# A target defect formation energy among point defects in crystals that contain hafnium

The question now is which of 14 point defects in crystals that contain hafnium has a defect formation energy of 2.984 eV, to within 0.200 eV. I calculate the defect formation energy with MACE-MPA-0 in MACE, one candidate at a time.

From earlier calculations I already know the outward shift of the neighbours of each candidate:

| candidate | crystal structure | defect | mean outward shift of neighbours (Å) |
|---|---|---|---|
| Hf3As2S3 | P-62m | As-on-S antisite, cell of 24 atoms | 0.069 |
| Hf2SiSnO8 | I-4m2 | Hf vacancy (8-fold site), cell of 23 atoms | 0.258 |
| HfTa4C5 | C2/m | Ta vacancy (site 2 of 2), cell of 29 atoms | 0.081 |
| Hf3MoC4 | R-3m | Mo-on-Hf antisite (site 1 of 2), cell of 32 atoms | -0.040 |
| HfCoNiSi2 | I-4m2 | Hf vacancy, cell of 24 atoms | 0.000 |
| Ba2HfO4 | I4/mmm | O vacancy (next to 2 Hf), cell of 34 atoms | 0.106 |
| Hf2CN | R-3m | Hf vacancy, cell of 27 atoms | 0.119 |
| HfTaC2 | R-3m | C vacancy, cell of 27 atoms | 0.078 |
| HfNb3N4 | P-6m2 | Hf vacancy, cell of 31 atoms | 0.041 |
| ZrHf3CN3 | Pmm2 | Zr vacancy, cell of 31 atoms | 0.038 |
| HfTiC2 | P4/mmm | Ti vacancy, cell of 31 atoms | 0.140 |
| HfSnO4 | Cmmm | O vacancy (next to 1 Hf and 2 Sn), +1.6% biaxial strain in the (100) plane, cell of 23 atoms | 0.072 |
| ZrHf | WC type | Zr vacancy, cell of 35 atoms | -0.014 |
| Ba2ZrHfO6 | P4/mmm | O vacancy (next to 1 Hf and 1 Zr), cell of 29 atoms | 0.042 |

Earlier results for point defects in crystals that contain hafnium show that those with a larger outward shift of the neighbours mostly have a higher defect formation energy. I use this to guide my choice.

My first choice is the Zr vacancy in ZrHf3CN3, with a result of 3.575 eV.

Since the value lies above the target, I choose a crystal with a smaller outward shift of the neighbours. This is the Hf vacancy in HfCoNiSi2 (0.000 Å), which gives 3.435 eV.

That is too high, so I turn to a crystal with a smaller outward shift of the neighbours: the Zr vacancy in ZrHf, at -0.014 Å. It gives 2.470 eV.

So the search finds nothing. My results, read together with the rule behind the search, put the wanted outward shift of the neighbours between -0.014 Å and 0.000 Å, yet I have no untried candidate in that range. For reference, the closest value was the one for the Hf vacancy in HfCoNiSi2, 3.435 eV.